On the choice of biaxial strain in the (001) plane for a given mean nearest-neighbour distance of In2AsP (P-4m2)

Calculations with GFN1-xTB, performed in tblite 0.8.0, are used to determine the biaxial strain in the (001) plane at which the mean nearest-neighbour distance of In2AsP (P-4m2) equals 2.5878 Å to within 0.0010 Å. Calculations are available only at the following settings: -1.2, 0, +1.2 and +2.4 %.

Starting at 0 %, one obtains 2.5945 Å.

So far the value is too high. It is known that stretching a crystal usually moves its atoms apart. The search therefore moves to -1.2 %, and the result is 2.5873 Å. This agrees with the target of 2.5878 Å within the tolerance, and the search ends after two runs.